Target: a minimum direct gap of 0.93 eV ± 0.02 eV for Sn4Se3S5 (Cm). The setting varied is strain along [010] under uniaxial stress, and each run is an HSE06@PBE calculation in GPAW. The crystal structures had been relaxed beforehand with PBEsol, not with the method used for these calculations. The available settings are limited to -3.6, -2.4, -1.2 and 0 %.

A first calculation at -1.2 % returns 1.20 eV. As the result exceeds the target and one run cannot indicate the way to go, a further calculation is done at -2.4 %, with a result of 1.08 eV. The last two runs, joined by a straight line, point to about -3.9 %. Taking the nearest available setting, -3.6 %, gives 0.94 eV. That lies close enough to 0.93 eV, and the search stops after three runs.